Calculations with LDA in SIESTA 5.4.2 search 10 crystals that contain gallium for a minimum direct gap of 0.685 eV, within 0.070 eV. One candidate is calculated at a time. Before the calculations, all structures were relaxed with PBE+D3(BJ).

The table lists the candidates with their known mean atomic mass.

```
candidate   structure  mean atomic mass (u)
Ga3AlN4          Imm2                 36.52
Ga4SeS3          P3m1                 56.76
GaS               R3m                 50.89
GaAuCl4          C2/m                 68.08
Ga2TeSe           R3m                 86.50
Ga2In2Se3S         Cm                 79.76
AlGa2N3         P-6m2                 34.74
GaInSe2            Pm                 85.62
Al2GaB3N6        Amm2                 20.01
AlGa2N3          P3m1                 34.74
```

For crystals that contain gallium, earlier results link a higher mean atomic mass with a smaller minimum direct gap in most cases. The choice of the next candidate followed this rule.

The search begins with GaS, which gives 1.489 eV. The value is too high. The search moves to a higher mean atomic mass. GaAuCl4, with 68.08 u, gives 1.240 eV. This exceeds the target. Ga2In2Se3S is chosen next, since its mean atomic mass of 79.76 u is higher. The result is 0.417 eV. Of the values computed in three runs, the one for Ga2In2Se3S (0.417 eV) came closest. By those results and the search rule, the wanted crystal should have a mean atomic mass between 68.08 u and 79.76 u. No untried candidate falls there, so the search ends without a result.